## Search over share of Co replaced by Pt for a target lattice parameter c in FeCo2Ni (R3m)

Goal: find the share of Co replaced by Pt at which the lattice parameter c of FeCo2Ni (R3m) reaches 25.219 Å, within 0.030 Å. Calculations with EAM in LAMMPS are used to answer this. Available settings for the runs: 0, 25, 50 and 75 %, and no others.

Starting point 0 % yields 24.600 Å. Since the opening run already used the extreme setting and fell short, the search can only move one way from here. Running 50 % next: 24.978 Å. From the last two runs, a linear estimate gives roughly 82 %. The closest setting that can be run is 75 %, and it yields 25.210 Å. Close enough to 25.219 Å. Done after three runs.